At what biaxial strain in the (110) plane does the minimum direct gap of GaCuS2 (I-42d) reach 1.235 eV, within 0.010 eV? Calculations with MS1 in VASP 6.6.1 answer this. The structures were relaxed beforehand with HSE06, a different method. Only a limited set of settings is available. It consists of -3.6, -2.4, -1.2 and 0 %.

First try: 0 %. This gives 1.164 eV. At the end of the range, the first run gave a value that is too low. That leaves settings on one side only. Next is −1.2 %, which gives 1.240 eV. Close enough. The target of 1.235 eV is reached, and the search ends after two runs. An interpolation between runs suggests exactly 1.235 eV at roughly −1.12 %.